At what biaxial strain in the (10-10) plane does the density of Y2ScInN4 (R-3m) reach 5.807 g/cm³, within 0.010 g/cm³? Calculations with PBE in VASP 6.6.1 answer this. Only 0, +1, +2 and +3 % are open to calculation.

At +2 %, the result is 5.890 g/cm³.

So far the result is too high. We know that stretching a crystal usually lowers its density. That points to +3 %, which gives 5.808 g/cm³.

The target is 5.807 g/cm³, and this result lies within the tolerance. We stop here.